Selecting from crystals that contain lead by minimum direct gap

Our target is a minimum direct gap of 0.9 eV, with a tolerance of 0.1 eV, somewhere among 11 crystals that contain lead. We calculate the candidates one by one with LAK in VASP 6.6.1. Before these calculations, the structures had been relaxed with PBEsol.

For every candidate, the mean atomic mass is known beforehand and given below.

| candidate | mean atomic mass (u) |
|---|---|
| PbH2 (Pnma) | 70 |
| ZnPbSe2 (P3m1) | 108 |
| Hf2Pb3O7 (I4/mmm) | 91 |
| Pb2TeS (R3m) | 144 |
| Zn3Pb2SeS4 (R3m) | 82 |
| SnPbO3 (cubic perovskite) | 75 |
| Pb2TeSe5 (C2/c) | 117 |
| Ti2SnPb3O9 (P4/mmm) | 65 |
| TiSnPb2O6 (P4mm) | 68 |
| HgPbSe2 (P3m1) | 141 |
| ScTaPb2O6 (P4/mmm) | 74 |

In earlier results for crystals that contain lead, the minimum direct gap has mostly been smaller where the mean atomic mass is higher, so the mean atomic mass serves as a guide for picking candidates.

First up is Ti2SnPb3O9, with a result of 2.3 eV.

That is too high, so the next candidate has a higher mean atomic mass: ZnPbSe2, with 108 u. It gives 1.7 eV.

The target lies below this result, so the search continues with HgPbSe2, which has a higher mean atomic mass of 141 u. It yields 1.0 eV.

That settles it after three runs: this crystal is the one we were looking for.